At which biaxial strain in the (0001) plane does the band gap of ZrHf2Se6 (P-3m1) reach 0.481 eV, within 0.006 eV? We answer this with r2SCAN+rVV10 calculations in VASP. All structures had first been relaxed with a separate method, PBE+D3(BJ). Only the settings -0.8, 0, +0.8 and +1.6 % are available for runs.

We start at 0 % and get 0.431 eV.

The value is too low. With only one run we cannot yet tell which direction raises it, so a second run follows at +1.6 %: 0.484 eV. That is close enough to the target of 0.481 eV, and we are done after two runs.